Locating a chosen density within crystals of space group Cmcm

The aim of this search is a density of 1.70 g/cm³ within 0.30 g/cm³ among 11 crystals of space group Cmcm. The density of each candidate was calculated individually with PBE in the unnamed code. The following table lists the mean atomic mass of each candidate, which was known before the search.

\begin{tabular}{lr}
\hline
candidate & mean atomic mass (u) \\
\hline
ZnW & 124.61 \\
InSb2 & 119.45 \\
BiTe3 & 147.94 \\
InAs & 94.87 \\
BeH2 & 3.68 \\
Zn & 65.38 \\
SnTe & 123.16 \\
ScTa & 112.95 \\
Na2GeO2 & 30.12 \\
H & 1.01 \\
BeB & 9.91 \\
\hline
\end{tabular}

To choose among the candidates, I relied on earlier results for crystals of space group Cmcm: in these, the density is mostly higher where the mean atomic mass is higher.

The first candidate is BeH2, whose density comes out as 0.53 g/cm³. The value is below the target. Moving to a higher mean atomic mass, I calculated Na2GeO2, whose mean atomic mass is 30.12 u, and found 3.17 g/cm³. The last two results, joined by a straight line, point to a mean atomic mass of about 15.40 u. Among those left, BeB is closest, at 9.91 u. It yields 2.24 g/cm³. I stopped the search at this point. The results and the search rule put the wanted mean atomic mass between 3.68 u and 9.91 u, but no untried candidate lies in this interval. Of the crystals I computed, BeB came closest, at 2.24 g/cm³.